## Finding a target surface energy among films that contain tin

Among 13 films that contain tin, one is sought whose surface energy lies within 0.030 J/m² of 1.064 J/m². Candidates are calculated one after the other, using PET-OMAD-S in UPET 0.3.1.

Earlier calculations provide these values of the mean nearest-neighbour distance:

```
candidate        crystal structure    film  mean nearest-neighbour distance (Å)
MgSn2Br6(10-10)              P-31m  12.2 Å                                 2.71
MgSnAs2(11-20)                 R3m   8.7 Å                                 2.56
SnSiO4(100)                P-42_1m   6.8 Å                                 1.79
SnPbTeSe(11-20)                R3m   6.6 Å                                 2.82
Sn3Te2Se(11-20)              P-3m1   4.5 Å                                 2.84
SnPb4Se5(11-20)               R-3m   6.6 Å                                 2.81
SnPbSeS(11-20)                P3m1   8.2 Å                                 2.69
Cu2SnS3(010)                    Cc  17.4 Å                                 2.28
AuSn2(001)                    Pbca   5.9 Å                                 2.66
SrSnP(100)                  P4/nmm  10.8 Å                                 2.63
Sn2TeSe(11-20)                R-3m   6.6 Å                                 2.90
Cd2SnO4(010)                  Pbam   5.0 Å                                 2.09
Si3Ge3SnC(010)                  Cm   7.6 Å                                 2.15
```

For films that contain tin, the surface energy mostly falls as the mean nearest-neighbour distance rises. Earlier results show this. The choice of the next candidate follows it.

The first run is for AuSn2(001). Its surface energy is 0.505 J/m². Below the target. The search turns to Si3Ge3SnC(010), whose mean nearest-neighbour distance is 2.15 Å, a smaller value. Its result is 1.068 J/m². The crystal meets the target. No further candidates are needed.